The target is a Debye temperature of 288.2 K, within 10.0 K. The candidates are 11 crystals of space group R3m. Each run uses PET-OMat-S in UPET on one candidate.

Previous calculations provide the mean nearest-neighbour distance of all candidates. The table below lists them.

| candidate | mean nearest-neighbour distance (Å) |
|---|---|
| SiGePbC | 2.129 |
| AlIn4As2P3 | 2.553 |
| Si5Ge3Sn3C5 | 2.092 |
| AlIn6Sb5As2 | 2.743 |
| AlCu2Ir | 2.501 |
| Hg5Te2S3 | 2.644 |
| AgPd3Sn | 2.771 |
| Ti3Cu7Mo3 | 2.503 |
| CdNiSe2 | 2.425 |
| Si6SnPb | 2.464 |
| YSc2Ga2N5 | 2.234 |

The choice of candidates is guided by earlier results. For crystals of space group R3m, those with a larger mean nearest-neighbour distance mostly have a lower Debye temperature.

The search starts with YSc2Ga2N5. The result is 492.9 K.

Too high a value calls for a larger mean nearest-neighbour distance. The next candidate is Hg5Te2S3, at 2.644 Å. The result is 146.5 K.

A straight line through the last two results puts the target at a mean nearest-neighbour distance of about 2.476 Å. Among the remaining candidates, Si6SnPb comes nearest, at 2.464 Å. It gives 336.4 K.

The straight line through the last two results points to a mean nearest-neighbour distance of about 2.510 Å. The next candidate is Ti3Cu7Mo3, at 2.503 Å. Its value is 331.9 K.

The value is above the target. The next candidate should have a larger mean nearest-neighbour distance. AlIn4As2P3 has 2.553 Å, and it gives 286.1 K.

This is within the tolerance. This crystal is the one sought.